Calculations with PBE in VASP are used to search 15 crystals that contain rubidium for one with a volume per atom of 32.24 Å³, within 1.00 Å³. Only one candidate is calculated at a time.

For all candidates, the mean atomic mass is known in advance. The values are as follows.

```
candidate,structure,mean atomic mass (u)
RbP2O5,P6mm,28.43
RbSnTe,P4/nmm,110.59
RbCl,CsCl type,60.46
RbBr,I4mm,82.69
RbIr3,P6_3/mmc,165.53
RbSr3AlSi3,Pm-3m,57.45
RbHg,Cmme,143.03
RbCo3Ag,Pm-3m,74.03
RbTaAs2,P6/mmm,104.07
RbNbTe2,P-6m2,108.39
RbRu2,P6/mmm,95.87
RbAgBr2,R-3m,88.29
RbSi8,Cmmm,34.46
Rb2Sb,Pn-3m,97.57
Rb2ZrH4,R-3m,38.03
```

For crystals that contain rubidium, earlier results indicate that the volume per atom is mostly larger where the mean atomic mass is higher. This trend is used in choosing the next candidate.

A first calculation is made for RbHg, giving 57.04 Å³. A value above the target calls for a crystal with a lower mean atomic mass. The choice falls on RbBr (82.69 u), which yields 43.04 Å³. If the last two results are joined by a straight line, the target corresponds to a mean atomic mass of roughly 36.14 u. Among those not yet calculated, RbSi8 (34.46 u) is nearest, and the result is 20.99 Å³. A straight-line estimate gives a mean atomic mass of approximately 59.07 u for the target. Of the candidates left, RbCl lies nearest, at 60.46 u, and a value of 32.01 Å³ is found. Since the target of 32.24 Å³ is met within the tolerance, this crystal is taken as the answer.